Among 13 crystals of space group R3m, I searched for one whose formation energy is -0.5968 eV/atom to within 0.0900 eV/atom. Each candidate was calculated separately with SevenNet-l3i5+D3(BJ) in SevenNet 0.13.0.

For every candidate, the mean atomic mass was known beforehand. It is listed below.

| candidate | mean atomic mass (u) |
|---|---|
| BiSbTeSe2 | 123 |
| TeCO | 52 |
| BaMgTi2O6 | 35 |
| Zn3Cd2Te5 | 106 |
| MgAlGaO4 | 26 |
| Cs2SI3Br3 | 102 |
| BiSbS3 | 85 |
| MgHg4O5 | 91 |
| Zn3Cd2S5 | 58 |
| Zn3Cd2Se5 | 82 |
| Sb2Te2S | 106 |
| LiScH2F2 | 15 |
| BaPbSO | 98 |

Earlier results for crystals of space group R3m show that those with a higher mean atomic mass mostly have a higher formation energy. I use this to guide the choice.

I began with BiSbS3, whose formation energy I calculated as -0.4122 eV/atom.

To bring the value down, I picked Zn3Cd2Se5, with a lower mean atomic mass (82 u), and got -0.5974 eV/atom.

That matches the target of -0.5968 eV/atom within the tolerance, so this is the crystal I was after.